This section searches 12 crystals of space group P-62m for one with a maximum zone-centre phonon frequency without LO shift of 904.6 cm⁻¹, within 20.0 cm⁻¹, calculating one candidate at a time with PBEsol in VASP 6.6.1.

Known values of mean nearest-neighbour distance, from earlier calculations, are collected in the table below for all candidates.

```
candidate,mean nearest-neighbour distance (Å)
NbWSi,2.55
LiRuP,2.37
CsO,2.19
RbO,2.14
KO,2.07
NaO,1.94
TaPdSi,2.49
HfTiSi,2.63
CaLiP,2.74
Rb5NaSe3,3.14
LiO,1.76
NaCaP,2.88
```

Earlier results for crystals of space group P-62m show that those with a larger mean nearest-neighbour distance mostly have a lower maximum zone-centre phonon frequency without LO shift. This guides the choice of candidates. For LiRuP, the first candidate, the result is 519.7 cm⁻¹. Too low. Moving to a smaller mean nearest-neighbour distance, the next choice is LiO (1.76 Å), which yields 899.1 cm⁻¹. That is close enough to 904.6 cm⁻¹, so the search stops after two runs.